Target: a band gap of 1.9 eV, within 0.1 eV, among 12 crystals that contain scandium. Candidates were calculated one by one with PBEsol in Quantum ESPRESSO 7.5.

The table gives the volume per atom of each candidate, taken from earlier calculations.

\begin{tabular}{lrr}
\hline
candidate & structure & volume per atom (Å³) \\
\hline
Sc2TaNbO8 & P1 & 10.7 \\
Y2ScInN4 & P4mm & 13.2 \\
SrSc2NbO6 & R32 & 12.5 \\
Sc4As3P & Pm-3m & 19.4 \\
ScAl2N3 & P3m1 & 11.7 \\
ScPdAs & half-Heusler & 18.5 \\
Sc3Ga2N5 & Immm & 10.5 \\
ScBN2 & P3m1 & 10.0 \\
Sc2TaNbFe2Ru2 & Pma2 & 14.9 \\
BaSc2FeO6 & R-3 & 13.0 \\
ScGaIn2N4 & P-42m & 14.0 \\
Sc3Ni2Pt & P-3m1 & 15.9 \\
\hline
\end{tabular}

The choice is guided by earlier results for crystals that contain scandium: in these, a larger volume per atom usually comes with a smaller band gap. The first candidate is ScPdAs, with a band gap of 0.5 eV. That is too low, so next is a crystal with a smaller volume per atom: Sc2TaNbFe2Ru2, at 14.9 Å³. It gives 0.0 eV. The rule of thumb fails for Sc2TaNbFe2Ru2, whose result moved away from the target. Clearly the volume per atom is not the whole story, and the search continues. Since the value falls short, we chose ScBN2, with a smaller volume per atom of 10.0 Å³, and obtained 1.9 eV. That identifies the crystal sought, and no further candidates are needed.